Among 12 films that contain phosphorus, I searched for one whose electron affinity is 4.074 eV to within 0.040 eV. Each candidate was calculated separately with LDA in CP2K 2026.2. The geometries come from a prior relaxation with r2SCAN. From earlier calculations I already have the band gap for every candidate, as shown in the following table.

| candidate | crystal structure | film | band gap (eV) |
|---|---|---|---|
| In3P2N(11-20) | P3m1 | 3.9 Å | 1.6 |
| Mg2PCl(11-20) | P-6m2 | 13.4 Å | 1.0 |
| In5AsP3N(010) | Imm2 | 8.2 Å | 0.3 |
| Ga2InP3(110) | Cmc2_1 | 3.9 Å | 2.1 |
| AlGa3PN3(010) | Cm | 5.0 Å | 1.3 |
| Al5SbAs3P(010) | Cm | 4.1 Å | 2.0 |
| GaAlP2(11-20) | P3m1 | 5.8 Å | 1.2 |
| Al2In2BP5(010) | Cm | 5.8 Å | 0.4 |
| ZnSiP2(110) | I-42d | 3.8 Å | 1.5 |
| AlGa2In2P5(11-20) | R3m | 7.9 Å | 1.3 |
| AlGa3P2N2(010) | Cm | 7.0 Å | 1.6 |
| In5Sb3P2(100) | Imm2 | 4.4 Å | 1.3 |

Earlier results for films that contain phosphorus link the two properties: a larger band gap mostly means a smaller electron affinity. I pick the candidate accordingly. Starting candidate: AlGa2In2P5(11-20), result 4.255 eV. Since the value exceeds the target, I took In3P2N(11-20), whose band gap is larger at 1.6 eV. The result was 4.087 eV. This crystal is the one I was looking for.